This part of the data set asks which of 12 crystals of three elements has a band gap of 3.46 eV, within 0.10 eV. The band gap is calculated for one candidate at a time with PBEsol in PySCF 2.15.1.

The following table shows the mean atomic mass of all candidates, known in advance.

```
candidate         structure  mean atomic mass (u)
BaTiO3     cubic perovskite                 46.64
WMo2Si6                C222                 60.47
NiIrSi         half-Heusler                 93.00
NaAu2Sb             Heusler                134.67
HfSi2N4                  Cc                 41.53
Ga2InN3              P6_3mc                 49.38
PdPt3Si4             Pmc2_1                100.50
Si5GeN8                  Pm                 23.22
BaLiBi                P-6m2                117.75
Al5GaN6                C2/m                 24.06
PdPtSi                P-62m                109.86
LaScO3                 P3m1                 46.37
```

Among crystals of three elements, earlier results suggest that the band gap mostly falls as the mean atomic mass rises. The search uses this to choose the next candidate.

1. The search begins with NaAu2Sb, which gives 0.00 eV.
2. The last result is too low, so a crystal with a lower mean atomic mass is next: Ga2InN3, whose mean atomic mass is 49.38 u. It gives 0.53 eV.
3. Too low, so the next choice is Si5GeN8, whose mean atomic mass is lower (23.22 u). The result is 4.00 eV.
4. By a linear estimate from the last two results, the target corresponds to a mean atomic mass near 27.29 u. The closest remaining candidate is Al5GaN6 (24.06 u), which yields 3.48 eV.

This is the crystal that was looked for, found after four runs.